Task: find the share of O replaced by S at which the lattice parameter a of Li2SnO3 (Cmc2_1) reaches 11.2727 Å, within 0.0900 Å. Each run calculates the lattice parameter a with MACE-MPA-0+D3(BJ) in MACE. Calculations can be run at 0, 16.7, 66.7, 83.3 and 100 % and at no other settings.

Starting at 16.7 %, the result is 10.1479 Å. The value is too low. With only one run the direction is unknown, so the next run probes 83.3 % and gives 11.6876 Å. The linear estimate from the last two runs is about 65 %. The next run uses the nearest available setting, 66.7 %, and gives 11.2173 Å. That is close enough to 11.2727 Å, and no further runs are made.